Question: at which share of Sn replaced by Mg does the volume per atom of Sn3PbO4 (I4mm) reach 16.850 Å³, within 0.200 Å³? We answer this with PBE+D3(BJ) calculations in VASP 6.6.1. The list of possible settings is fixed: 0, 33.3, 66.7 and 100 %. Runs at other settings are not possible.

Starting point: 0 %. This gives 18.169 Å³.

The opening run used one end of the settings. Its value is above what we want. Only the settings on one side can help now. With 33.3 %, the result is 18.079 Å³.

The last change helped but did not reach the target. We go further, to 66.7 %, and get 17.219 Å³.

We moved in the right direction but fell short. So we go on to 100 %. The result is 16.403 Å³.

No setting reaches the target of 16.850 Å³. The results for 66.7 % and 100 % lie on either side of it. Neither is within the tolerance. The closest is 66.7 %, with 17.219 Å³. A straight line between the two results reaches the target at about 82 %.